### Locating a target elastic constant C33 among crystals of space group R-3

An elastic constant C33 of 293.7 GPa, within 9.0 GPa, is sought among 9 crystals of space group R-3, calculating the candidates one by one with MACE-MPA-0 in MACE.

The volume per atom of each candidate, known from earlier calculations, is listed below.

```
candidate	volume per atom (Å³)
La2AlBiO6	14.02
La6LuYO12	17.57
Na2TaNbO6	12.31
Y2ScAlO6	11.69
MgSiO3	9.04
LaScB2O6	12.05
La2CoNiTe6	26.46
Ba2SrRuO6	16.14
CsAuC2N2	29.16
```

The choice is guided by earlier results for crystals of space group R-3, in which the elastic constant C33 is mostly lower where the volume per atom is larger. The calculation for Ba2SrRuO6, taken first, yields 139.9 GPa. This result is too low, so a crystal with a smaller volume per atom is taken next: MgSiO3, with a volume per atom of 9.04 Å³. It gives 338.0 GPa. A linear estimate from the last two results places the target near a volume per atom of 10.63 Å³. The closest remaining candidate is Y2ScAlO6 (11.69 Å³), which gives 235.5 GPa. The search ends here. Its guiding rule and the values found so far require a volume per atom between 9.04 Å³ and 11.69 Å³, a range that none of the untried candidates occupies. The closest value, 338.0 GPa, was found for MgSiO3.